# Screening crystals of space group P4/mmm for a target maximum zone-centre phonon frequency without LO shift

Which of 14 crystals of space group P4/mmm has a maximum zone-centre phonon frequency without LO shift of 348.83 cm⁻¹, to within 30.00 cm⁻¹? I answer it with SevenNet-0 in SevenNet, one candidate after another. Here is the known mean atomic mass of every candidate.

```
candidate   mean atomic mass (u)
Ca2ZrSnO6                  38.61
Ca2TiPbO6                  43.12
ZrSn3O6                    54.33
Ba2Nb3PbO9                 60.30
BaZrAl2O6                  37.85
ZrTiSn2O6                  47.25
HfTiCO                     63.59
TaCo6W                     89.80
SnPbSO2                    77.99
Fe2NiRu                    67.86
LiErAg2                    97.48
BaCaNb2O6                  45.92
TiNb3Ru4                   91.36
LaTiAl2O6                  33.67
```

Among crystals of space group P4/mmm, a higher mean atomic mass mostly goes with a lower maximum zone-centre phonon frequency without LO shift, according to earlier results. That guides which candidate I try. My first calculation is for BaZrAl2O6 and gives 882.63 cm⁻¹. The value is too high. Next is TaCo6W, with a higher mean atomic mass of 89.80 u, and it gives 229.70 cm⁻¹. Going by a straight line through the last two results, the target lies near a mean atomic mass of 80.32 u. The closest remaining candidate is SnPbSO2, at 77.99 u, which gives 541.47 cm⁻¹. I have no untried candidate left in the range that matters. The data and the search rule put the mean atomic mass of the wanted crystal between 77.99 u and 89.80 u, yet every remaining crystal lies outside that window. TaCo6W comes closest with 229.70 cm⁻¹.